We determine, with G0W0@PBE in VASP, the strain along [11-20] under uniaxial stress at which BN (wurtzite) attains a band gap of 6.42 eV to within 0.01 eV. The calculations use structures previously relaxed with PBEsol. Calculations are available only at -3, -2, -1 and 0 %.

The run at −1 % returns 6.63 eV. The result lies above the target. To find the direction, we calculate at −3 % and obtain 6.42 eV. This is within tolerance, and the search ends.